This entry seeks a crystal with a change in volume per atom of 9.7 %, within 0.6 %, among 9 point defects in crystals that contain oxygen. Each candidate is calculated in turn with LDA, using ABINIT. For each candidate, the distance to the site's neighbours has already been calculated. The values are as follows.

```
candidate  crystal structure                                            defect  mean distance to neighbours (Å)
WMoO6                   P4mm  16.7% P, +1.5% biaxial strain in the (001) plane                           2.2454
InO                   I4/mmm                                            25% Pb                           2.2864
CuO                 wurtzite                                            25% Ga                           1.8782
ZrO2                P4_2/nmc                                            25% Ag                           2.0020
HfGeO4                  Cmmm    25% F, −0.8% biaxial strain in the (010) plane                           2.0696
Ba2TiSnO6              Fm-3m                                           16.7% P                           2.3982
ZnO              zinc blende                                             25% H                           1.8908
PbO                   P4/nmm                                            25% Ag                           2.0847
MgAl2O4               spinel                                          12.5% Se                           2.3320
```

Within point defects in crystals that contain oxygen, earlier work shows that a larger change in volume per atom is mostly found together with a larger distance to the site's neighbours, and candidates are chosen accordingly. HfGeO4 with 25% F is taken first. Its change in volume per atom is -0.1 %. The value lies below the target, so InO with 25% Pb, whose distance to the site's neighbours of 2.2864 Å is larger, is calculated next, giving 9.5 %. This crystal meets the target within the tolerance and is the one sought, found after two runs.